Tuning the density of WMoO6 (P4/n) by biaxial strain in the (001) plane

The aim is to find the biaxial strain in the (001) plane that gives WMoO6 (P4/n) a density of 5.691 g/cm³, to within 0.020 g/cm³. Runs with PBEsol in GPAW settle the question. Runs are available only at the following settings: -1.2, 0, +1.2 and +2.4 %.

The search starts at 0 %, which gives 5.807 g/cm³. So far the result is too high. It is known that stretching a crystal usually lowers its density, which points the search toward +2.4 %. That run gives 5.568 g/cm³. A linear estimate from the last two runs points to about +1.2 %. The run is made at +1.2 %, the nearest available setting, and yields 5.687 g/cm³. The result lies within the tolerance, and the search is finished.